### Biaxial strain in the (001) plane as a route to a target density of states near the Fermi level in Al4NiCuW2 (P4/mmm)

Calculations with WC in SIESTA are used to find at which biaxial strain in the (001) plane the density of states near the Fermi level of Al4NiCuW2 (P4/mmm) comes to 0.893 states/eV per atom, within 0.010 states/eV per atom. The crystal structures had been relaxed with PBEsol before these calculations. Runs could be performed at -0.8, 0, +0.8 and +1.6 % and at no other settings.

A first calculation at +1.6 % gives 0.667 states/eV per atom.
With the first run placed at the extreme end of the range and its result too low, the search could only move in one direction. +0.8 % was therefore tried next, giving 0.732 states/eV per atom.
The last two runs, joined by a straight line, point to about -1.18 %. The closest available setting, -0.8 %, gives 0.899 states/eV per atom.
That result is within the tolerance, and no further runs were needed.